Biaxial strain in the (010) plane and the volume per atom of TiTa2C3 (Immm)

The aim is to find the biaxial strain in the (010) plane at which the volume per atom of TiTa2C3 (Immm) reaches 10.73 Å³, within 0.01 Å³. This is determined by calculations with PBE in VASP. Runs are restricted to the settings -1.5, -1, -0.5 and 0 %.

The search begins at 0 %, where the result is 10.90 Å³. At this stage the result was too high. It is known that stretching a crystal usually gives it more volume. Accordingly, the search moved to -1 %, where the calculated value was 10.72 Å³. With 10.72 Å³ at -1 %, the target is met after two runs. Interpolation between the runs places exactly 10.73 Å³ at about -0.944 %.